We search for the share of Lu replaced by Ti at which the density of states near the Fermi level of LuN (rock salt) equals 0.378 states/eV per atom within 0.007 states/eV per atom, using PBEsol in VASP. Runs can only be done at 0, 50, 75 and 100 %. Nothing in between is available.

The search begins at 0 %, with a result of 0.049 states/eV per atom. Run 1 was at an end of the available range. The value was too low. The search continues on the one remaining side. Setting 75 % gives 0.381 states/eV per atom. The target of 0.378 states/eV per atom is met within the tolerance, and the search finishes after two runs. For exactly 0.378 states/eV per atom, interpolation between the runs suggests about 74.3 %.